**Tuning the mean nearest-neighbour distance of Sr2TiO4 (I4/mmm) by biaxial strain in the (110) plane**

For Sr2TiO4 (I4/mmm) I looked for the biaxial strain in the (110) plane that gives a mean nearest-neighbour distance of 2.104 Å, accepting a deviation of up to 0.003 Å. The calculations were done with rigid-ion Morse in LAMMPS. Only the following settings can be run: -2, -1, 0, +1 and +2 %.

A first calculation at 0 % yields 2.120 Å.

It is known that stretching a crystal usually moves its atoms apart. The value I have is too high, so I stepped to -1 % on the appropriate side and obtained 2.106 Å.

That meets the target within tolerance. I ended the search after two runs.